A survey of crystals of space group R3m for a chosen minimum direct gap

To find which of 11 crystals of space group R3m reaches a minimum direct gap of 1.2 eV within 0.1 eV, the candidates are calculated one after another with VASP 6.6.1 at the PBEsol level. Earlier calculations provide the volume per atom for every candidate, as summarised below.

```json
[
  {"candidate": "MgAlGa3CdO8", "volume per atom (Å³)": 10.770},
  {"candidate": "AlGaB3N5", "volume per atom (Å³)": 7.827},
  {"candidate": "AlBAsN", "volume per atom (Å³)": 12.383},
  {"candidate": "SnSeS", "volume per atom (Å³)": 24.783},
  {"candidate": "Rb2SI3Cl3", "volume per atom (Å³)": 33.438},
  {"candidate": "ScAlTeC", "volume per atom (Å³)": 21.373},
  {"candidate": "ZnInSbTe", "volume per atom (Å³)": 31.486},
  {"candidate": "AlBBiAs", "volume per atom (Å³)": 21.820},
  {"candidate": "ZnHgS2", "volume per atom (Å³)": 22.208},
  {"candidate": "Mg2Pb3SeS4", "volume per atom (Å³)": 22.890},
  {"candidate": "Y2ScGaN4", "volume per atom (Å³)": 12.272}
]
```

Earlier results for crystals of space group R3m point to a common trend: where the volume per atom is larger, the minimum direct gap is mostly smaller. This relation guided the choice of candidates.

Beginning with AlBAsN, one obtains a minimum direct gap of 0.6 eV.

Because the last value is too low, AlGaB3N5 is chosen next for its smaller volume per atom of 7.827 Å³, yielding 3.3 eV.

A straight line through the last two results puts the target at a volume per atom of about 11.371 Å³. Of the remaining candidates, MgAlGa3CdO8 comes nearest with 10.770 Å³, and it gives 2.5 eV.

Because the last value is too high, Y2ScGaN4 is chosen next for its larger volume per atom of 12.272 Å³, yielding 1.3 eV.

This crystal is therefore the one that was sought, and the search ended there.